**Determination of the share of Sb replaced by As at which YSb (rock salt) attains a specified lattice parameter a**

The task is to find the share of Sb replaced by As at which YSb (rock salt) has a lattice parameter a of 4.2227 Å, to within 0.0100 Å. The answer is sought through PBE calculations in Quantum ESPRESSO 7.5. Runs can be performed only at 0, 33.3, 66.7 and 100 %.

The initial run is made at 100 % and gives 4.1197 Å. The search began at the end of the range. That first value was too low. So the remaining settings all lie on one side. Next comes 33.3 %, which gives 4.3161 Å. Linear estimation from the last two runs suggests 65 %. Taking the nearest available setting, 66.7 %, one obtains 4.2210 Å. That result lies within the tolerance, and the search is complete.